Ta2N (P-31m), transverse strain. Want -0.33 %, within 0.07 %. Will scan strain along [1-100] under uniaxial stress. optPBE-vdW calculations in VASP. The available settings are -2.4, -1.2, +1.2 and +2.4 %. Nothing in between can be run.

First run at -2.4 %: 0.75 %. So far the value is too high. We know that a crystal that is stretched in one direction usually shrinks across it. That points to +1.2 %, which gives -0.34 %. That is within the tolerance. We stop here. Interpolation puts exactly -0.33 % at roughly +1.17 %.